**Finding the share of Se replaced by Te that gives MgSe (rock salt) a target shear modulus**

At which share of Se replaced by Te does the shear modulus of MgSe (rock salt) reach 35.4 GPa, within 0.3 GPa? We answer this with HSE06 calculations in the unnamed plane-wave code. Keep in mind that runs are possible only at 0, 16.7, 66.7, 83.3 and 100 %.

Our first calculation is at 0 %. It gives 45.5 GPa. With the first run at one end of the range giving too high a value, the search can only continue toward the other end. The next step is 16.7 %, which yields 42.2 GPa. Fitting a straight line through the last two results gives about 51 %. The next run is at 66.7 %, as close as we can get, and it gives 36.1 GPa. We moved in the right direction, just not far enough. The next run, at 83.3 %, gives 34.8 GPa. Neither 66.7 % nor 83.3 % comes within the tolerance, although the target of 35.4 GPa lies between their results. The closest is 83.3 %, with 34.8 GPa. A straight line between the two results reaches 35.4 GPa at about 76 %.